Using bond-order in LAMMPS, we look for the strain along [110] under uniaxial stress that brings the mean nearest-neighbour distance of Cd5Te4Se (I-4) to 2.723 Å, within 0.001 Å. Now, runs can be done at 0, +1.5, +3 and +4.5 %, but not at any other setting.

We start at 0 %, which gives 2.719 Å. The value so far is too low, and since stretching a crystal usually moves its atoms apart, the next setting to try is +1.5 %, which gives 2.723 Å. So we have hit the target of 2.723 Å within the tolerance, and it took two runs in total.